To find the biaxial strain in the (110) plane that brings the volume per atom of V (bcc) to 13.477 Å³ within 0.005 Å³, a series of PBE calculations was run in CP2K. Calculations are, however, available only at 0, +0.5, +1 and +1.5 %, so the answer must be drawn from these settings alone.

At 0 %, the calculation yields 13.442 Å³. +0.5 % is the setting taken next. The reasoning is straightforward: the value is at present too low, and stretching a crystal usually gives it more volume. At +0.5 % the calculation gives 13.480 Å³. This agrees with the target of 13.477 Å³ to within the tolerance, and the search ends after two runs.